For ZrTi3O8 (Cm), I look for the biaxial strain in the (010) plane at which the density comes to 3.93 g/cm³, within 0.01 g/cm³, using SevenNet-0+D3(BJ) in SevenNet 0.13.0. Keep in mind that the setup allows -3, -1.5, 0, +1.5 and +3 % and nothing else.

Starting at 0 %, I get a value of 4.06 g/cm³. The value so far is too high. Since stretching a crystal usually lowers its density, I move to +3 %, which gives 3.93 g/cm³. This meets the target 3.93 g/cm³ within the tolerance, so no further runs are needed.